Matching a wanted density among crystals with the rutile structure

Here the aim is to find, among 11 crystals with the rutile structure, one with a density of 7.0 g/cm³, within 0.3 g/cm³. The calculations use PBEsol in GPAW 26.7.0 and cover one candidate at a time.

The candidates and their known values of mean atomic mass are shown below.

```
candidate  mean atomic mass (u)
MgH2                          9
SnS2                         61
PdO2                         46
FePb2                       157
HfO2                         70
CdCl2                        61
Hf2N                        124
BaH2                         46
RuO2                         44
BiO2                         80
PbH2                         70
```

Among crystals with the rutile structure, the mean atomic mass and the density mostly rise together. So a higher mean atomic mass points to a higher density. This guides the next choice.

First, HfO2 is calculated. The result is 9.3 g/cm³. The result is too high. The next candidate is RuO2, with a lower mean atomic mass of 44 u. It gives 7.2 g/cm³. So this crystal meets the target of 7.0 g/cm³. The search stops.